**Screening crystals of space group P-3m1 that contain antimony for a target transverse speed of sound**

Among 8 crystals of space group P-3m1 that contain antimony, a crystal is sought whose transverse speed of sound equals 1.724 km/s to within 0.100 km/s. Candidates are calculated one after the other with SevenNet-l3i5 in SevenNet 0.13.0. Prior to the search, the mean atomic mass of each candidate is known. These values are given below.

| candidate | mean atomic mass (u) |
|---|---|
| HfCrSb2 | 119 |
| Ag3Bi2SbSe6 | 111 |
| Ag3Bi2SbS6 | 88 |
| Na3Ta2SbO9 | 46 |
| SrCa2Sb2 | 82 |
| Na3TaSb2O9 | 42 |
| ZrCrSb2 | 97 |
| Ag3Bi2SbTe6 | 136 |

For crystals of space group P-3m1 that contain antimony, earlier results indicate that the transverse speed of sound is mostly lower where the mean atomic mass is higher. The choice of the next candidate follows this. For Ag3Bi2SbS6, the first candidate, the calculated transverse speed of sound is 1.498 km/s. With the value too low, SrCa2Sb2 is chosen next for its lower mean atomic mass of 82 u. Its result is 1.746 km/s. The target is reached with SrCa2Sb2, whose calculated value is 1.746 km/s, after two runs.